**Finding the right biaxial strain in the (010) plane for a chosen volume per atom in Ta2O5 (C2/c)**

We look for the biaxial strain in the (010) plane that gives Ta2O5 (C2/c) a volume per atom of 12.251 Å³, within 0.020 Å³. Each run is a PET-MAD-S 1.6 calculation in UPET 0.3.1. Runs were possible at a fixed set of settings only. These were 0, +0.75, +1.5 and +2.25 %.

The search begins at 0 %, with a result of 11.938 Å³.
The search tries +1.5 % next and gets 12.153 Å³. The reason for this choice is simple. The value was too low, and stretching a crystal usually gives it more volume.
Draw a straight line through the last two points. It reaches the target near +2.18 %. At +2.25 %, the nearest option, the result is 12.260 Å³.
That is within the tolerance, and the search ends.